The question is which of 12 crystals that contain strontium has a formation energy of -2.338 eV/atom, to within 0.090 eV/atom. The formation energy is calculated for one candidate at a time with MACE 0.3.16 at the MACE-MPA-0 level.

The volume per atom of every candidate is already known from previous calculations. The values are as follows.

| candidate | structure | volume per atom (Å³) |
|---|---|---|
| Sr3CaZn2N4 | Amm2 | 18.693 |
| SrGeS3 | R32 | 24.152 |
| Sr2AlO4 | I4/mmm | 13.378 |
| SrCaAg4O4 | C2 | 18.441 |
| Sr4MgTi3O10 | I-4m2 | 13.706 |
| SrLaInO4 | I4mm | 15.649 |
| SrZrTi2O6 | P4/mmm | 11.823 |
| BaSrHfTiO6 | P4_2/mmc | 13.602 |
| SrCdAs2O7 | P-1 | 14.491 |
| SrLaNb2O6 | I-42m | 13.394 |
| SrMgCuAs2 | P3m1 | 23.453 |
| SrCaRu2O6 | P4/mmm | 12.398 |

In earlier results for crystals that contain strontium, the volumes per atom and formation energies have mostly risen together, a larger volume per atom usually meaning a higher formation energy. The selection follows this pattern. First in line is SrLaNb2O6, with a calculated formation energy of -2.923 eV/atom. The value lies below the target, and SrLaInO4, whose volume per atom of 15.649 Å³ is larger, is tried next. The result is -2.648 eV/atom. A straight line through the last two results puts the target at a volume per atom of about 18.191 Å³. Of the remaining candidates, SrCaAg4O4 comes nearest (18.441 Å³), and it gives -1.265 eV/atom. No crystal meeting the target of -2.338 eV/atom was found. On the basis of the results and of the rule by which candidates were chosen, its volume per atom ought to lie between 15.649 Å³ and 18.441 Å³. None of the untried candidates falls there, and the closest result, that of SrLaInO4, was -2.648 eV/atom.